HgI (I4/mmm): the biaxial strain in the (001) plane at which a target minimum direct gap is reached

For HgI (I4/mmm), the biaxial strain in the (001) plane is to be found at which the minimum direct gap comes to 1.523 eV, with a tolerance of 0.009 eV. The runs are done with rev-vdW-DF2 in Quantum ESPRESSO 7.5. Runs may be carried out at -3, -2, -1 and 0 %, and at no other settings.

At 0 %, a value of 1.624 eV is found in the first run.

Too high a value was returned by the first run, made at an extreme setting. This left settings on a single side, of which −2 % was taken next. It gave 1.541 eV.

Since the last step was in the right direction but too small, −3 % is calculated next, yielding 1.495 eV.

No available setting gives a result within the tolerance. The target of 1.523 eV lies between the results for the neighbouring settings −3 % and −2 %, but neither result is close enough. The closest is −2 %, with 1.541 eV. A straight line between the two results reaches 1.523 eV at about −2.4 %.

The runs described in this section are listed below in chronological order.

```
strain (%),minimum direct gap (eV)
0,1.624
-2,1.541
-3,1.495
```